This section searches 13 crystals of space group R3m that contain germanium for an estimated Vickers hardness of 6.5 GPa, within 0.1 GPa. Each candidate is calculated in turn with MACE-MPA-0 in MACE.

Previous calculations provide the bulk modulus of all candidates. The table below lists them.

```
candidate	bulk modulus (GPa)
Si6GeSn	77
Si3Ge5C2	78
Si7Ge3	83
GeSnC3	159
Si5Ge9	76
Si7Ge7SnC	65
Si9Ge	84
Si3GeSn	73
Ge9Sn	69
Si4Ge7Sn3	64
Si9Ge5	80
Ge4Sn	63
Si13Ge	85
```

The choice of candidates is guided by earlier results. For crystals of space group R3m that contain germanium, those with a higher bulk modulus mostly have a higher estimated Vickers hardness.

Candidate 1 is Si3GeSn, with an estimated Vickers hardness of 5.1 GPa.

This result is too low. A crystal with a higher bulk modulus is therefore next. This is Si9Ge, with a bulk modulus of 84 GPa. It gives 7.2 GPa.

By a straight line through the last two points, the target lies near a bulk modulus of 80 GPa. Of the candidates left, Si9Ge5 is closest, with 80 GPa. It yields 6.9 GPa.

The target is lower than this. A lower bulk modulus is needed. Si5Ge9, with 76 GPa, yields 6.5 GPa.

The tolerance is met. The search ends after four runs.